The question here is at which biaxial strain in the (100) plane the volume per atom of NbBr4 (C2/m) reaches 29.632 Å³, within 0.060 Å³. I answered it with r2SCAN+D3(BJ) calculations in VASP. Only a fixed set of settings could be run, namely 0, +1.5, +3 and +4.5 %.

A first run at 0 % resulted in 28.852 Å³. It is known that stretching a crystal usually gives it more volume. Because the current value was too low, this pointed to +3 % as the next setting, and the run there gave 29.650 Å³. Since this value lies within the tolerance, no further runs were needed, and the search took two runs in total. An interpolation between the runs places the exact value of 29.632 Å³ at about +2.93 %.